Share of S replaced by Se required for a given lattice parameter a of YAuS2 (P3m1)

For YAuS2 (P3m1), the share of S replaced by Se is adjusted until the calculated lattice parameter a lies within 0.005 Å of 4.557 Å. All runs use PBE in the unnamed code. Only the settings 0, 16.7, 66.7, 83.3 and 100 % can be computed.

Starting at 83.3 %, the result is 4.532 Å. Too low. With one point the direction is undetermined, so the next run is at 66.7 %: 4.507 Å. Assuming a straight line through the last two results, the target lies near 100 %. The run is made at the closest available setting, 100 %, and gives 4.556 Å. With this result the target of 4.557 Å is reached within the tolerance, and the search stops.